# On the dependence of the lattice parameter a of Pd (fcc) on share of Pd replaced by Pt

Calculations with PBEsol, run in VASP 6.6.1, are used to locate the share of Pd replaced by Pt at which the lattice parameter a of Pd (fcc) comes to 3.8820 Å, with a tolerance of 0.0020 Å. Calculations are available at 0, 25, 50, 75 and 100 % and at no other settings.

At 50 %, the starting point, the result is 3.8908 Å.

Too high as it stands, the result leaves open which direction to take, so a second calculation follows at 25 %. It yields 3.8808 Å.

This lies within the tolerance of the target, and the search ends after two runs.